Our task is to find, among 12 crystals of three elements, a crystal whose bulk modulus equals 62 GPa within 5 GPa. Calculations with PBE+U in VASP are carried out for one candidate at a time. The volume per atom of each candidate is known from earlier calculations and is listed in the following table.

```json
[
  {"candidate": "LuNiP", "structure": "half-Heusler", "volume per atom (Å³)": 16.4},
  {"candidate": "CsCaF3", "structure": "cubic perovskite", "volume per atom (Å³)": 19.3},
  {"candidate": "MgFeF4", "structure": "Cmmm", "volume per atom (Å³)": 12.0},
  {"candidate": "TiSnO3", "structure": "cubic perovskite", "volume per atom (Å³)": 12.5},
  {"candidate": "Ce3ZrO8", "structure": "P4/mmm", "volume per atom (Å³)": 13.2},
  {"candidate": "LuNiSb", "structure": "half-Heusler", "volume per atom (Å³)": 20.2},
  {"candidate": "WMoO6", "structure": "Amm2", "volume per atom (Å³)": 14.5},
  {"candidate": "K2LiSb", "structure": "Cmcm", "volume per atom (Å³)": 36.3},
  {"candidate": "W2MoO9", "structure": "Cmmm", "volume per atom (Å³)": 15.3},
  {"candidate": "VFeSb", "structure": "half-Heusler", "volume per atom (Å³)": 16.2},
  {"candidate": "LuNiBi", "structure": "half-Heusler", "volume per atom (Å³)": 21.5},
  {"candidate": "GeCO4", "structure": "F-43m", "volume per atom (Å³)": 15.6}
]
```

Since earlier results for crystals of three elements show that a larger volume per atom mostly accompanies a lower bulk modulus, we let the volume per atom guide the choice.

1. For LuNiP, the first candidate, the bulk modulus is found to be 118 GPa.
2. The result exceeds the target. We therefore turn to LuNiBi, whose volume per atom is larger at 21.5 Å³, and obtain 83 GPa.
3. As the result is too high, we proceed to K2LiSb, whose volume per atom of 36.3 Å³ is larger. The calculation gives 14 GPa.

The closest result of the search was 83 GPa, obtained for LuNiBi. It does not complete the exercise, however. The rule applied throughout, combined with the results so far, confines the wanted volume per atom to the interval from 21.5 Å³ to 36.3 Å³, and no untried candidate has a value there. After three runs, the search is ended without a crystal being found.